Searching among crystals that contain zinc for a crystal with a chosen density

Target for this search: a density of 4.51 g/cm³, within 0.20 g/cm³, among 13 crystals that contain zinc. Candidates are calculated in turn with PBEsol in VASP.

For all candidates the mean atomic mass is known in advance, as the table shows.

```
candidate      structure  mean atomic mass (u)
ZnCr4SnC2          P-6m2                  52.0
ZnPb2Te2S          P-3m1                 127.8
Li4ZnAg2Si           R3m                  42.1
Zn3SeS2               Cm                  56.5
Ba2Ca2Zn3HgO8     P4/mmm                  55.0
ZnBe3Se4            P3m1                  51.0
BaZnGeSb2          P-6m2                 103.8
ZnCd2TeS2           P3m1                  80.3
MgZn2S3             Imm2                  41.9
Hf2ZnHgO6            R-3                  71.9
ZnCdSe4           P2_1/c                  82.3
Hf2ZnHgO6            R32                  71.9
ZnBeGeSnP4           I-4                  48.7
```

Earlier results for crystals that contain zinc show that those with a higher mean atomic mass mostly have a higher density. This guides the choice among the candidates.

Starting with Hf2ZnHgO6 (R-3), the calculation gives 9.79 g/cm³. Since the result is too high, MgZn2S3 is chosen next for its lower mean atomic mass of 41.9 u, and it gives 3.42 g/cm³. Joining the last two results by a straight line gives a mean atomic mass of about 47.0 u. ZnBeGeSnP4, with 48.7 u, is nearest among those left and yields 4.11 g/cm³. Next, ZnCr4SnC2 is chosen, since its mean atomic mass of 52.0 u lies nearest to the 52.6 u given by a straight line through the last two results. It gives 7.46 g/cm³. Since the result is above the target, ZnBe3Se4 is chosen next for its lower mean atomic mass of 51.0 u. Its result is 4.64 g/cm³. This crystal is the one that was looked for, and the search ends here.